Which pressure gives CuBiI2Br2 (P2/m) a minimum direct gap of 0.44 eV, allowing 0.01 eV? The answer comes from calculations with PBE+D3(BJ), run in VASP. Runs can only be done at 0, 1.5, 3, 4.5 and 6 GPa. Nothing in between is available.

Starting at 0 GPa, the calculation returns 0.36 eV. Run 1 was at an end of the available range. The value was too low. The search continues on the one remaining side. Setting 3 GPa gives 0.48 eV.

The linear estimate from the last two runs puts the target near 2.0 GPa. We run at 1.5 GPa, the closest setting, and obtain 0.42 eV. The search ends without a setting inside the tolerance. 0.44 eV falls between the results for 1.5 GPa and 3 GPa. Closest: 1.5 GPa, with 0.42 eV. Interpolating linearly between the two gives roughly 2.0 GPa.